Aim: to find the shear strain between [0001] and [1-100] at which the mean nearest-neighbour distance of In5As4N (R3m) reaches 2.5268 Å, within 0.0006 Å. Method: PET-OMat-S calculations in UPET. The available settings are limited to 0, +2.25, +4.5 and +6.75 %, and each run uses one of these.

An initial run at 0 % returns 2.5280 Å. The first run used an end setting of the range and its result was too high, so only settings on one side remain. The next is +4.5 %, which gives 2.5217 Å. The target is bracketed by the runs at 0 % and +4.5 %. A run at +2.25 %, inside that range, gives 2.5249 Å. No setting meets the tolerance. The target of 2.5268 Å lies between the results for the neighbouring settings 0 % and +2.25 %, but neither result is close enough. The nearer is 0 %, with 2.5280 Å. A straight line between the two results reaches the target at about +0.9 %.